Among crystals of space group P4/mmm: finding a crystal with a given linear thermal expansion coefficient at 300 K

The question was which of 12 crystals of space group P4/mmm had a linear thermal expansion coefficient at 300 K of 12.82 ×10⁻⁶/K, within 1.00 ×10⁻⁶/K. We calculated the linear thermal expansion coefficient at 300 K one candidate at a time, with r2SCAN in VASP.

The Debye temperature of every candidate was already known from earlier calculations. Here they are.

```
candidate	elastic Debye temperature (K)
CaCdF4	404.9
TaRh	322.2
K2NiCl4	222.8
TaPt	335.0
NiIrSi4	388.2
SrAuO2	320.4
TiAl	588.9
TiAlN2	1021.2
K2PtCl4	176.8
MnFe	651.0
SrAgO2	391.9
SrCuO2	496.0
```

We relied on a trend seen in crystals of space group P4/mmm. Where the Debye temperature was higher, the linear thermal expansion coefficient at 300 K was mostly smaller. The next candidate was picked on that basis.

First came K2NiCl4. Its linear thermal expansion coefficient at 300 K was 35.08 ×10⁻⁶/K.

Too high. The next candidate needed a higher Debye temperature. TiAl had 588.9 K and gave 8.61 ×10⁻⁶/K.

The linear estimate gave a Debye temperature of about 530.7 K. SrCuO2, at 496.0 K, was the nearest candidate left. Its result was 12.27 ×10⁻⁶/K.

That result lay within the tolerance. This was the crystal looked for, found after three runs.